Our goal is a maximum zone-centre phonon frequency without LO shift of 177 cm⁻¹, within 8 cm⁻¹, among 12 crystals that contain gold. We run r2SCAN in GPAW on one candidate at a time.

Each candidate comes with a known mean atomic mass, listed below.

```
candidate           mean atomic mass (u)
MnAlAu2 (Heusler)                  119.0
NbAu2 (P6/mmm)                     162.3
InCd2AuSe4 (I-42m)                 106.6
SrAuSi3 (I4mm)                      73.8
InAu2 (I4/mmm)                     169.6
CdAu2SiS4 (I-42m)                   82.8
Li2AuSn (F-43m)                     82.4
NaAuTe (P6_3/mmc)                  115.9
NbAu3Te3Se (R3m)                   143.2
HfAu2 (I4/mmm)                     190.8
LiCdAuSn (F-43m)                   108.8
Ti3Au (Pm-3n)                       85.1
```

We can use a trend from earlier results here. For crystals that contain gold, those with a higher mean atomic mass mostly have a lower maximum zone-centre phonon frequency without LO shift.

First we calculate SrAuSi3 and get 351 cm⁻¹.

To bring the result down, we choose NbAu3Te3Se, whose mean atomic mass of 143.2 u is higher. Its result is 270 cm⁻¹.

We are above the target. The next crystal, InAu2, has a higher mean atomic mass (169.6 u) and gives 146 cm⁻¹.

From a straight line through the last two results, the target should sit at a mean atomic mass of about 163.0 u. NbAu2, with 162.3 u, is the nearest remaining candidate and gives 172 cm⁻¹.

With this result, the crystal we were after has been found.